Task: find the biaxial strain in the (001) plane at which the mean nearest-neighbour distance of NiPdPt2Si4 (Pm) reached 2.3727 Å, within 0.0006 Å. Calculations were run with PBEsol in VASP. Settings available for the runs: -1, 0, +1 and +2 %. Nothing in between could be run.

The series began at +1 %, with a result of 2.3740 Å. The value so far was too high. Since stretching a crystal usually moves its atoms apart, the next run used −1 %, on the side this pointed to, and gave 2.3679 Å. The results at −1 % and +1 % lay on either side of the target. A run at 0 %, between the two, gave 2.3710 Å. Between the neighbouring settings 0 % and +1 % the result crossed the target, 2.3727 Å, but neither run landed within the tolerance. Best result: +1 %, giving 2.3740 Å. A straight-line estimate placed the target near +0.6 %.